Calculations with LDA (VWN) in FLEUR search 13 crystals that contain tellurium for a minimum direct gap of 0.7 eV, within 0.1 eV. One candidate is calculated at a time. All structures were first relaxed with r2SCAN. The values were then calculated on these structures. Each candidate's mean atomic mass is known beforehand, as listed below.

```
candidate	structure	mean atomic mass (u)
SnPb3Te4	P4/mmm	156.3
InTlTe2	I4/mcm	143.6
Be4Te3Se	P-4m2	62.2
La2BeSb2Te	P-6m2	109.7
Lu2SnTe	I-42d	149.1
BeTe	zinc blende	68.3
AlInCdTe4	I-4	109.2
Pb6Te5Se	P2/m	163.3
CdTe	wurtzite	120.0
Zn3HgTe4	P3m1	113.4
PbTe	rock salt	167.4
MgTe	wurtzite	76.0
Zn5TeSeS3	Imm2	63.0
```

Earlier results for crystals that contain tellurium show that those with a higher mean atomic mass mostly have a smaller minimum direct gap. This trend guided the choice of candidates.

First, BeTe is tried. It gives a minimum direct gap of 3.6 eV. The result is too high. The next crystal, PbTe, has a higher mean atomic mass of 167.4 u. It yields 0.7 eV. This crystal is therefore the one sought.